A target Young's modulus among crystals of space group P-3m1

Among 14 crystals of space group P-3m1, we look for a Young's modulus of 159.56 GPa with a tolerance of 9.00 GPa. The Young's modulus of each candidate is calculated with MACE-MPA-0 in MACE, one at a time. The table below lists the volume per atom for each candidate. These values come from earlier calculations.

| candidate | volume per atom (Å³) |
|---|---|
| Ti3Al2Mo | 15.8 |
| Ta5Nb | 18.3 |
| Nb3CO2 | 11.3 |
| Sr3SO2 | 20.7 |
| ZrHf5C2N4 | 12.1 |
| Zr2TiS6 | 17.8 |
| Na3Ta2NbO9 | 12.7 |
| Ti3SbO2 | 12.7 |
| Al3GaCu4O8 | 10.6 |
| Ba3Zr2SnO9 | 15.1 |
| AlGa3Au4O8 | 12.3 |
| HfTiTaN3 | 10.7 |
| Al6Ni3Ag | 14.8 |
| SrAu2SnO4 | 17.7 |

Earlier results for crystals of space group P-3m1 show that those with a larger volume per atom mostly have a lower Young's modulus. This rule guides the choice of the next candidate. Candidate 1 is Sr3SO2, with a calculated Young's modulus of 96.57 GPa. Too low. Following the rule of thumb, we pick Ta5Nb, with a smaller volume per atom of 18.3 Å³. The result is 90.20 GPa. The result for Ta5Nb moved away from the target, against the rule of thumb. So the volume per atom does not decide everything. The search continues. To raise the result, we choose a smaller volume per atom. The candidate Ti3Al2Mo (15.8 Å³) gives 165.86 GPa. The result for Ti3Al2Mo, 165.86 GPa, meets the target. In total, three runs were made.